### Locating the pressure at which KTaO3 (cubic perovskite) attains a given linear thermal expansion coefficient at 300 K

To establish the pressure that gives KTaO3 (cubic perovskite) a linear thermal expansion coefficient at 300 K of 3.6 ×10⁻⁶/K (tolerance 0.2 ×10⁻⁶/K), a series of PBEsol calculations was performed with VASP. Runs are available at 0, 2, 4 and 6 GPa and at no other settings.

The first calculation, at 0 GPa, gave 6.7 ×10⁻⁶/K. An extreme setting was used for the first run, and its value exceeded the target. The remaining candidates therefore all lay to one side of it. Moving to 2 GPa gave 5.3 ×10⁻⁶/K. A straight line through the last two points reaches the target at about 4.4 GPa. The nearest available setting is 4 GPa, which gave 4.4 ×10⁻⁶/K. A linear estimate based on the last two runs places the target near 5.8 GPa. We therefore calculated at 6 GPa, the closest available setting, and obtained 3.7 ×10⁻⁶/K. With this value inside the tolerance, the search was concluded.